### Which of the phosphorus-doped crystals reaches a chosen change in volume per atom

We look among 13 phosphorus-doped crystals for one whose change in volume per atom equals -0.88 % to within 0.10 %. Each candidate in turn receives a MACE-MPA-0+D3(BJ) calculation in MACE. Previous calculations provide the distance to the site's neighbours of all candidates, and the following table summarizes them.

| candidate | crystal structure | defect | mean distance to neighbours (Å) |
|---|---|---|---|
| Cu2ZnSnS4 | I-4 | P-doped, cell of 32 atoms | 2.414 |
| MoTeS | P-3m1 | P-doped, −0.8% biaxial strain in the (0001) plane, cell of 24 atoms | 2.402 |
| W2Mo2SeS7 | P3m1 | P-doped, cell of 48 atoms | 2.411 |
| Sb2TeSe | P3m1 | P-doped, cell of 36 atoms | 2.632 |
| W3MoS8 | P-6m2 | P-doped, cell of 36 atoms | 2.415 |
| Bi2Te2S | R-3m | P-doped, cell of 35 atoms | 2.723 |
| Mo4TeSe5S2 | P3m1 | P-doped, cell of 36 atoms | 2.396 |
| GaN | wurtzite | P-doped, cell of 36 atoms | 2.199 |
| HfTi3O8 | C222 | P-doped, cell of 36 atoms | 2.326 |
| Sn4Se3S5 | Cm | P-doped, cell of 24 atoms | 2.569 |
| Sc2BiSbTe2Se4 | P1 | P-doped, cell of 30 atoms | 2.651 |
| W2TeSe2S | P3m1 | P-doped, cell of 24 atoms | 2.407 |
| HfSe2 | CdI2 type | P-doped, cell of 27 atoms | 2.511 |

The choice of the next candidate follows a trend seen in earlier results for phosphorus-doped crystals: a larger distance to the site's neighbours mostly comes with a smaller change in volume per atom.

The first candidate is P-doped Mo4TeSe5S2, and its change in volume per atom comes out as -0.12 %. Since the result exceeds the target, the next candidate has a larger distance to the site's neighbours. We take P-doped HfSe2 (2.511 Å) and find -0.79 %. With this crystal the search reaches its goal. It takes two runs in all.